The question is which of 11 sheets that contain zirconium has a band gap of 0.9 eV, within 0.1 eV. It is answered by calculating the band gap of the candidates one by one, with PBE+D3(BJ) in GPAW 26.7.0.

The mean nearest-neighbour distance of each candidate is known from earlier calculations and is listed in the following table.

```
candidate                    form  mean nearest-neighbour distance (Å)
ZrTiBr2      parallel, Br over Br                               2.6865
Zr2TiSe3S3               2 layers                               2.5101
ZrHfTaSe6            single layer                               2.6338
Zr2Hf3S10            single layer                               2.5485
ZrTiTe2Se2           single layer                               2.6529
ZrHf2Ti2S10          single layer                               2.4638
ZrCl2                    2 layers                               2.5910
ZrHfTiSe6            single layer                               2.6031
Zr2Se3S3             single layer                               2.4209
ZrPCl                    3 layers                               2.5751
ZrHfTeO3                 2 layers                               2.1798
```

For sheets that contain zirconium, the mean nearest-neighbour distance and the band gap have mostly moved in opposite directions in earlier results: a larger mean nearest-neighbour distance went with a smaller band gap. The next candidate is chosen on this basis.

The first candidate is ZrTiBr2, for which a band gap of 0.0 eV is obtained. This result is too low, so a crystal with a smaller mean nearest-neighbour distance is chosen next: Zr2Se3S3, whose mean nearest-neighbour distance is 2.4209 Å. It gives 0.5 eV. A straight line through the last two results puts the target at a mean nearest-neighbour distance of about 2.2084 Å. Of the remaining candidates, ZrHfTeO3 comes nearest, with 2.1798 Å, and gives 0.9 eV. The target of 0.9 eV is met by ZrHfTeO3, for which 0.9 eV is obtained. In total, three runs were needed.